### Searching among crystals that contain phosphorus for a chosen transverse speed of sound

Which of 10 crystals that contain phosphorus has a transverse speed of sound of 3.38 km/s, within 0.10 km/s? The transverse speed of sound is calculated with PET-MAD-S 1.6 in UPET, one candidate at a time. As a guide, the following table gives the mean atomic mass of each crystal, already known.

| candidate | mean atomic mass (u) |
|---|---|
| Zn2GaPN4 (I-4) | 35.9 |
| Ba4Cu4SbAsP2 (Imm2) | 88.5 |
| Ga4Sb2AsP (P-42m) | 78.5 |
| Al5GaP2N4 (P3m1) | 26.9 |
| B4SbAsP2 (Pmm2) | 37.7 |
| AlGaIn4P6 (Cm) | 61.8 |
| InBAsP (R3m) | 57.9 |
| GaIn2As2P (I-4m2) | 80.0 |
| AlGa2AsP2 (P3m1) | 50.5 |
| Al4P3N (P-43m) | 26.9 |

Among crystals that contain phosphorus, previous calculations indicate that a higher mean atomic mass usually goes with a lower transverse speed of sound. This trend informs which candidate to examine next. Calculated first, Ba4Cu4SbAsP2 has a transverse speed of sound of 2.36 km/s. Since the value is too low, the next candidate should have a lower mean atomic mass. AlGaIn4P6, with 61.8 u, gives 2.90 km/s. Linear estimation gives a mean atomic mass of about 38.1 u for the target. Among the candidates left, B4SbAsP2 lies nearest at 37.7 u, and its result is 5.17 km/s. The target should lie near a mean atomic mass of 56.7 u, by a straight line through the last two results. InBAsP has 57.9 u, the nearest value left. The calculation gives 2.74 km/s. A linear estimate from the last two results gives a mean atomic mass of about 52.6 u. AlGa2AsP2 is nearest among those left. Its mean atomic mass is 50.5 u, and it gives 3.38 km/s. This crystal is therefore the one sought, and the search ends here.